We determine the pressure at which the density of TiNi2RuSi8 (P2/m) reaches 4.90 g/cm³ within 0.01 g/cm³, using r2SCAN calculations in VASP. Runs are available at 0, 2, 4 and 6 GPa and at no intermediate values.

The first run, at 6 GPa, gives 4.95 g/cm³. Because pressure raises the density, a result that is too high points to 2 GPa as the next setting. This run gives 4.84 g/cm³. Linear estimation from the last two points suggests about 4.2 GPa, so 4 GPa is run next, yielding 4.89 g/cm³. With 4.89 g/cm³ at 4 GPa, the target of 4.90 g/cm³ is reached in three runs.